## Search for a given electron affinity among films that contain arsenic

To find which of 10 films that contain arsenic came to an electron affinity of 3.911 eV, within 0.040 eV, candidates were calculated singly in SIESTA with PBE+D3. Before these calculations, all structures had been relaxed with PBEsol.

Below, each candidate is listed with its band gap, taken from earlier calculations.

| candidate | crystal structure | film | band gap (eV) |
|---|---|---|---|
| AlAs(110) | zinc blende | 10.0 Å | 0.768 |
| GaIn2As3(11-20) | P3m1 | 6.3 Å | 0.411 |
| Al2In3As5(100) | Imm2 | 6.3 Å | 0.508 |
| Al3Ga2SbAs4(11-20) | R3m | 6.1 Å | 0.156 |
| AlGa2AsP2(11-20) | P3m1 | 3.9 Å | 1.909 |
| GaIn2As2P(010) | Imm2 | 6.2 Å | 0.163 |
| Al3AsP2(11-20) | P3m1 | 9.8 Å | 0.863 |
| GaBSbAs(11-20) | R3m | 3.8 Å | 1.185 |
| Ga5AsP4(11-20) | R3m | 3.9 Å | 1.821 |
| In5SbAs4(100) | I-4m2 | 8.8 Å | 0.824 |

Earlier results for films that contain arsenic showed that those with a larger band gap mostly had a smaller electron affinity, and this guided the choice of candidates. First, AlGa2AsP2(11-20) was taken, giving an electron affinity of 3.592 eV. Too low. The search moved to a smaller band gap and chose GaBSbAs(11-20), at 1.185 eV, which gave 3.888 eV. This was the crystal sought, and the search ended after two runs.